### Worked exercise: finding the share of Au replaced by Ag that gives InAu3 (Fmmm) a chosen density

The density of InAu3 (Fmmm) depends on the share of Au replaced by Ag. We look for the share of Au replaced by Ag at which it equals 10.312 g/cm³, within 0.300 g/cm³. All runs use PBEsol in VASP. Runs are possible only at the settings 0, 33.3, 66.7, 83.3 and 100 %.

Start with a run at 66.7 %. This gives 12.335 g/cm³. The value exceeds the target. We do not yet know the direction of change, so a second run is made at 33.3 %. The result is 14.370 g/cm³. From the last two points, a straight line predicts the target at roughly 100 %. We choose 100 %, which is closest. The result is 10.269 g/cm³. This lies within the tolerance, so we are done.